Here, rev-vdW-DF2 calculations in Quantum ESPRESSO 7.5 locate the biaxial strain in the (0001) plane that gives BN (P-6m2) a volume per atom of 8.56 Å³ to within 0.03 Å³. Only the settings -3, -2, -1 and 0 % are available for this search.

The search begins at 0 %, which yields 8.91 Å³.

So far the result is too high, and stretching a crystal usually gives it more volume. The next run therefore uses -2 % and yields 8.55 Å³.

This meets the target of 8.56 Å³ within the tolerance, so no further run follows.